At which uniaxial strain along z does the pressure of WC (P-6m2) reach -12.4 GPa, to within 0.5 GPa? Calculations with r2SCAN in the unnamed plane-wave code can answer that. Here the choice is restricted: a run can be set up at +0.5, +1, +1.5, +2, +2.5 and +3 %, but nowhere else.

At +1.5 %, the starting point, the result is -6.4 GPa. The result so far is too high, and physics points the way: stretching a crystal lowers the pressure in it. Moving accordingly to +2 % gives -8.4 GPa.

Drawing a straight line through the last two results points to roughly +3.00 %. The closest setting on offer, +3 %, yields -12.2 GPa. That is within the tolerance, so the search ends after three runs.